Selecting one of the crystals of space group Pm that contain nitrogen by its estimated Vickers hardness

We search 13 crystals of space group Pm that contain nitrogen for an estimated Vickers hardness of 8.7 GPa, within 0.3 GPa. Each candidate is calculated in turn with PET-MAD-S 1.6 in UPET.

The following table gives the bulk modulus of every candidate. The values come from earlier calculations.

| candidate | bulk modulus (GPa) |
|---|---|
| Al4GaInN6 | 191.6 |
| Si5SnN8 | 190.2 |
| Al2Ga4In2As5N3 | 87.1 |
| AlGa5As3PN2 | 90.1 |
| GaIn3N4 | 148.9 |
| AlGa5As3P2N | 78.8 |
| SiGeSnN4 | 148.8 |
| Al2Ga2P3N | 99.5 |
| Si3Ge2SnN8 | 173.0 |
| Al2GaInN4 | 185.5 |
| AlGaPN | 115.1 |
| Ge5SnN8 | 155.8 |
| Ge2SnN4 | 124.9 |

Earlier results for crystals of space group Pm that contain nitrogen show that those with a higher bulk modulus mostly have a higher estimated Vickers hardness. This guides the choice. We start with Ge5SnN8, which gives 10.3 GPa. The value is above the target, so we pick a lower bulk modulus. Ge2SnN4 has 124.9 GPa and gives 8.8 GPa. This crystal is the one that was looked for.